Which of 8 crystals of space group P3m1 that contain iodine reaches a band gap of 1.2 eV, within 0.1 eV? We compute candidates one by one using PBE+D3(BJ) in ABINIT.

Below, the table gives each candidate with its formation energy from earlier calculations.

| candidate | formation energy (eV/atom) |
|---|---|
| HgPbI4 | −0.74 |
| CdPbI4 | −0.91 |
| Hg2PI | −0.10 |
| ZnPbI4 | −0.83 |
| Mg2PI | −0.69 |
| Zn2PI | −0.35 |
| CuI | −0.29 |
| Mg4I7Br | −1.43 |

The choice follows a trend from earlier results: in crystals of space group P3m1 that contain iodine, the formation energy and band gap mostly move in opposite directions, so a higher formation energy points to a smaller band gap. We start with ZnPbI4 and get 1.4 eV. We need a lower value and turn to HgPbI4, with a higher formation energy of −0.74 eV/atom. It returns 1.2 eV. This crystal fits 1.2 eV, so the search closes after two runs.